## Finding the biaxial strain in the (0001) plane that gives YAl3Ga2N6 (P3m1) a chosen minimum optical phonon frequency

We want to know at which biaxial strain in the (0001) plane the minimum optical phonon frequency of YAl3Ga2N6 (P3m1) comes to 78.5 cm⁻¹, allowing a deviation of 0.6 cm⁻¹. Calculations with PBEsol in the unnamed code give the answer. Calculations are available at -3.6, -2.4, -1.2 and 0 % and at no other settings.

A first calculation at 0 % yields 79.8 cm⁻¹. The first run used a setting at one end of the range, and its value came out too high. Only settings on one side remain, so the next run uses −2.4 %. It gives 72.2 cm⁻¹. The target is bracketed by the runs at −2.4 % and 0 %. A run at −1.2 %, in between, gives 78.3 cm⁻¹. That is close enough to 78.5 cm⁻¹, and no further runs are needed. An interpolation between the runs places the exact value of 78.5 cm⁻¹ near −1.04 %.